**Band gap of HfO2 (P4_2/nmc) as a function of share of Hf replaced by Sn**

We want the share of Hf replaced by Sn at which HfO2 (P4_2/nmc) has a band gap of 2.9 eV, to within 0.2 eV. The runs below use PBE in the unnamed code. Only the settings 0, 25, 50, 75 and 100 % can be used here, so any value in between has to be judged from these runs.

Run 1 is at 0 % and yields 4.7 eV.
Starting from an extreme setting, the first result was too high. Settings on that side are exhausted by definition, so we move inward to 25 %. The result there is 3.6 eV.
The last two runs suggest, by a straight line, a setting of about 41 %. At 50 %, the closest available, the result is 2.9 eV.
This falls inside the tolerance, so no further runs are needed. In total the search took three runs.